The aim is to find, among 10 crystals of space group I4/mcm that contain lead, a crystal with a volume per atom of 23.19 Å³ within 0.50 Å³. Candidates are calculated one after another with SevenNet-l3i5 in SevenNet. The table below lists the mean atomic mass of each candidate, which is already known.

```
candidate  mean atomic mass (u)
AuPb2                    203.79
GePb3O5                   86.02
FePb2                    156.75
HfPbO3                    86.74
HgPb2                    205.00
RhPb2                    172.44
PdPb2                    173.61
RuPbO3                    71.25
PbS2                      90.44
BaPbO3                    78.51
```

Earlier results indicate that, for crystals of space group I4/mcm that contain lead, the volume per atom is mostly larger where the mean atomic mass is higher. The choice of candidates follows this pattern.

1. The search begins with HfPbO3. Its volume per atom is 14.16 Å³.
2. To bring the value up, the search moves to a higher mean atomic mass. With 172.44 u, RhPb2 is chosen, and it gives 23.02 Å³.

This crystal is the one that was looked for, and the search ends here.